Among 11 nitrogen-doped crystals that contain oxygen, a maximum gap near the Fermi level of 0.69 eV, within 0.08 eV, is sought. Each candidate is calculated in turn with r2SCAN in the unnamed code. Earlier calculations provide the change in volume per atom listed below for each candidate.

| candidate | crystal structure | defect | change in volume (%) |
|---|---|---|---|
| SnP2O7 | P-1 | N-doped, cell of 40 atoms | 0.3 |
| Sc2O3 | R-3c | N-doped, cell of 40 atoms | 0.6 |
| Li2GeO3 | Cmc2_1 | N-doped, cell of 36 atoms | 0.9 |
| InGaZnO4 | R3m | N-doped, cell of 28 atoms | 0.6 |
| VS2O8 | R3 | N-doped, cell of 33 atoms | -0.5 |
| MgSc2GeO6 | P2_1/c | N-doped, cell of 40 atoms | 0.8 |
| Na2SO4 | Fddd | N-doped, cell of 28 atoms | 1.2 |
| ScAlIn2O6 | P-6m2 | N-doped, cell of 30 atoms | 0.6 |
| GeO2 | P4_2/mnm | N-doped, cell of 24 atoms | 1.0 |
| CsIO3 | R3m | N-doped, cell of 45 atoms | 0.4 |
| MnHO2 | P2_1/c | N-doped, cell of 32 atoms | -1.9 |

The choice is guided by earlier results for nitrogen-doped crystals that contain oxygen: a larger change in volume per atom usually comes with a larger maximum gap near the Fermi level.

Starting with N-doped MgSc2GeO6 gives a maximum gap near the Fermi level of 2.71 eV. Too high. Next is a crystal with a smaller change in volume per atom: N-doped MnHO2, at -1.9 %. It gives 0.63 eV. This meets the target within the tolerance, so the search ends here with this crystal.